# A screen of crystals that contain magnesium by density

The question is which of 11 crystals that contain magnesium has a density of 3.80 g/cm³, within 0.20 g/cm³. To answer it, the density is calculated with PBE in the unnamed code, one candidate after the other. The candidates and their known values of the mean atomic mass are given below.

\begin{tabular}{lr}
\hline
candidate & mean atomic mass (u) \\
\hline
Mg2C (I4/mmm) & 20 \\
Mg8O7 (Fm-3m) & 20 \\
MgH4 (I-4m2) & 6 \\
Mg3S2O (P4/mmm) & 26 \\
Mg3F2 (P-3m1) & 22 \\
Mg3Re (Cu3Au type) & 65 \\
Na3MgBiO4 (Amm2) & 41 \\
Mg2BeSeO2 (P4/mmm) & 28 \\
Mg2MoH (P-3m1) & 36 \\
MgH2 (P4\_122) & 9 \\
MgH2 (Cmme) & 9 \\
\hline
\end{tabular}

Within crystals that contain magnesium, those with a higher mean atomic mass have mostly shown a higher density in earlier results, and this guides the search. First in line is Mg8O7, with a calculated value of 3.26 g/cm³. The value falls short of the target, so the next choice is Mg3S2O, whose mean atomic mass is higher at 26 u. Its result is 1.93 g/cm³. The rule of thumb did not hold for Mg3S2O, whose result lies further from the target. The mean atomic mass alone does not decide the outcome, and the search continues. To bring the value up, the search moves to a higher mean atomic mass. With 41 u, Na3MgBiO4 is chosen, and it gives 4.72 g/cm³. A linear estimate based on the last two results points to a mean atomic mass of about 36 u, and Mg2MoH, the nearest remaining candidate at 36 u, yields 4.21 g/cm³. A linear estimate from the last two results places the target near a mean atomic mass of 32 u. The closest remaining candidate is Mg2BeSeO2 (28 u), which yields 3.87 g/cm³. This crystal is the one that was looked for, and the search ends here.